Our goal is a crystal with a density of states near the Fermi level of 0.42 states/eV per atom, within 0.04 states/eV per atom, chosen from 11 films that contain tantalum. The calculations use r2SCAN in the unnamed code, and we run them for one candidate at a time. Before we begin, it helps to look at the mean nearest-neighbour distance of each candidate. The values come from earlier calculations and are shown below.

```
candidate	crystal structure	film	mean nearest-neighbour distance (Å)
TiTa3(110)	Fm-3m	4.7 Å	2.649
Ta6CN5(010)	Amm2	13.7 Å	2.042
TiTaAl4(010)	Amm2	9.7 Å	2.731
Zr2TaGe2(100)	P4/mbm	3.5 Å	2.752
Ti2TaBi(110)	P4/mmm	4.9 Å	2.704
TaNbVWO8(100)	Imm2	10.0 Å	1.908
Ta2N(11-20)	P-31m	10.5 Å	2.115
TaMoN(110)	P4/nmm	10.8 Å	2.155
Ta2AlC(10-10)	P6_3/mmc	13.3 Å	2.311
ZrTa2N3(10-10)	P-62m	4.6 Å	1.991
TaSiGe(0001)	–	9 Å, Si at the surface	2.532
```

Earlier results for films that contain tantalum show that those with a larger mean nearest-neighbour distance mostly have a higher density of states near the Fermi level as well. We can use this to guide our choice among the candidates.

The first candidate is Ta6CN5(010). Its density of states near the Fermi level comes out as 0.25 states/eV per atom. Since the value is too low, a crystal with a larger mean nearest-neighbour distance is chosen next. This is TaMoN(110), with 2.155 Å, and it gives 0.35 states/eV per atom. Joining the last two results with a straight line points to a mean nearest-neighbour distance near 2.234 Å. We choose Ta2AlC(10-10), whose mean nearest-neighbour distance of 2.311 Å is closest, and get 0.43 states/eV per atom. We can stop here: this crystal meets the target of 0.42 states/eV per atom.